Here the task was to find, among 13 crystals that contain oxygen, a crystal with a minimum direct gap of 4.962 eV (tolerance 0.100 eV). We worked through them one by one with HSE06+D3(BJ) calculations in the unnamed code. Before any of this, the crystal structures had been relaxed with PBEsol. This was the mean atomic mass we already knew for each candidate:

| candidate | structure | mean atomic mass (u) |
|---|---|---|
| Nb2O5 | C2/c | 37.97 |
| Mg2CdHg3O6 | R3 | 71.57 |
| MgSnO3 | R-3 | 38.20 |
| ZrHfTi2O8 | Pm | 41.12 |
| HfSnO4 | P-4m2 | 60.20 |
| V2ZnO6 | C2 | 29.25 |
| LaNbO4 | P-4m2 | 49.30 |
| Al2O3 | R-3 | 20.39 |
| LiTaO3 | R-3c | 47.18 |
| TaSbO5 | Pm | 54.67 |
| Lu2SeO2 | P-3m1 | 92.18 |
| Sr2MgB2O6 | C2/m | 28.83 |
| YScO3 | R-3c | 36.37 |

The choice was guided by earlier results for crystals that contain oxygen, where those with a higher mean atomic mass mostly had a smaller minimum direct gap. Our first calculation was for Lu2SeO2 and gave a minimum direct gap of 3.155 eV. The value was too low. Next came Mg2CdHg3O6, a crystal with a lower mean atomic mass (71.57 u), and it gave 0.725 eV. The result for Mg2CdHg3O6 moved away from the target, against the rule of thumb, so mean atomic mass was not all that mattered. We went on with the search. To bring the value up, the next pick had a lower mean atomic mass. It was Al2O3, whose mean atomic mass was 20.39 u, and the result was 7.786 eV. We drew a straight line through the last two points, which hit the target at a mean atomic mass of about 40.86 u. The closest remaining candidate was ZrHfTi2O8 (41.12 u), and it came out at 4.739 eV. Joining the last two results with a straight line, we put the target at a mean atomic mass of roughly 39.60 u. We took MgSnO3, the closest one left at 38.20 u, and got 4.639 eV. For MgSnO3 the value went the wrong way, which showed that mean atomic mass did not tell the whole story. The search continued. To bring the value up, the next pick had a lower mean atomic mass. It was YScO3, whose mean atomic mass was 36.37 u, and the result was 4.951 eV. That matched the target of 4.962 eV, and the search ended after six runs.